Adjusting biaxial strain in the (0001) plane to reach a target minimum direct gap in Zn2Cd2SeS3 (P3m1)

At which biaxial strain in the (0001) plane does Zn2Cd2SeS3 (P3m1) have a minimum direct gap of 0.800 eV, to within 0.020 eV? Calculations with PBEsol in GPAW 26.7.0 are used to answer this. Runs are possible only at the following settings: -3, -1.5, 0, +1.5 and +3 %.

At 0 %, the first result is 0.727 eV.

Next comes −3 %, because the value is too low and one run alone does not tell which way to go. This gives 0.525 eV.

Next, +1.5 % is chosen as the setting nearest to +1.1 %, where a straight line through the last two runs meets the target. It gives 0.787 eV.

This lies within the tolerance, so the search ends here.

All of the runs mentioned above appear in the following table, in the order they were carried out.

| strain (%) | minimum direct gap (eV) |
|---|---|
| 0 | 0.727 |
| −3 | 0.525 |
| 1.5 | 0.787 |